Question: at which share of Ti replaced by Ni does the density of YTiO3 (Pnma) reach 5.32 g/cm³, within 0.03 g/cm³? Calculations with SevenNet-0 in SevenNet 0.13.0 are used to find out. Runs can be done only at 0, 25, 50, 75 and 100 %.

Starting at 50 %, the calculation gives 5.50 g/cm³. Too high so far, and one run does not show which way to go. A second run at 100 % gives 5.87 g/cm³. A straight line through the last two runs reaches the target at about 26 %. The nearest available setting is 25 %, which gives 5.34 g/cm³. This meets the target of 5.32 g/cm³. Search ends.